The share of Cr replaced by Al is varied for ZnCr2S4 (spinel). The aim is a volume per atom of 18.24 Å³, with a tolerance of 0.01 Å³. The unnamed code computes each run with PBE. Only the following settings can be computed: 0, 25, 50, 75 and 100 %.

We start at 0 %. The result is 18.04 Å³. An extreme setting was tried first. The value there is too low. Only one direction is left open. Setting 25 % is run next. It yields 18.09 Å³. A linear estimate puts the target at about 100 %. The closest setting we can use is 100 %. This yields 18.33 Å³. A straight line through the last two runs reaches the target at about 72 %. The nearest available setting is 75 %. It gives 18.24 Å³. The result is close enough to 18.24 Å³. No further run is needed.